Problem: find a crystal among 15 films with (11-20) faces with a surface energy of 1.773 J/m², within 0.090 J/m². Method: calculate the surface energy with PET-MAD-S 1.6 in UPET 0.3.1, candidate by candidate.

The mean nearest-neighbour distance of the candidates, from earlier calculations, is as follows.

| candidate | crystal structure | film | mean nearest-neighbour distance (Å) |
|---|---|---|---|
| CoNiRuGe6(11-20) | P3m1 | 6.1 Å | 2.39 |
| LaHg2(11-20) | P6/mmm | 7.5 Å | 3.13 |
| Al4SbAsP2(11-20) | R3m | 8.1 Å | 2.40 |
| CuAg(11-20) | R-3m | 8.3 Å | 2.59 |
| Zn2PI(11-20) | R3m | 6.0 Å | 2.35 |
| Zr2SeC(11-20) | R-3m | 3.5 Å | 2.27 |
| CoPtO2(11-20) | R-3m | 5.7 Å | 1.88 |
| In2Bi(11-20) | P-6m2 | 8.1 Å | 3.20 |
| TaNbN2(11-20) | P-6m2 | 5.9 Å | 2.10 |
| K4BeAsP(11-20) | R3m | 8.5 Å | 2.68 |
| NaInSe2(11-20) | R-3m | 4.0 Å | 2.67 |
| SnPb2TeS2(11-20) | P3m1 | 4.3 Å | 2.71 |
| ThAg2(11-20) | P6/mmm | 12.0 Å | 2.94 |
| ScAl2InN4(11-20) | P3m1 | 6.6 Å | 1.91 |
| ZrB2(11-20) | P6/mmm | 6.3 Å | 1.99 |

Among films with (11-20) faces, a larger mean nearest-neighbour distance mostly goes with a lower surface energy, according to earlier results. We use this to choose the next candidate.

1. For the first candidate, TaNbN2(11-20), the calculation gives 2.570 J/m².
2. The result is above the target. We therefore turn to a crystal with a larger mean nearest-neighbour distance, namely Al4SbAsP2(11-20) (2.40 Å), and obtain 0.745 J/m².
3. A straight line through the last two results puts the target at a mean nearest-neighbour distance of about 2.23 Å. Among the remaining candidates, Zr2SeC(11-20) comes nearest, with 2.27 Å, and gives 1.712 J/m².

Since this result lies within the tolerance, this crystal is the one sought.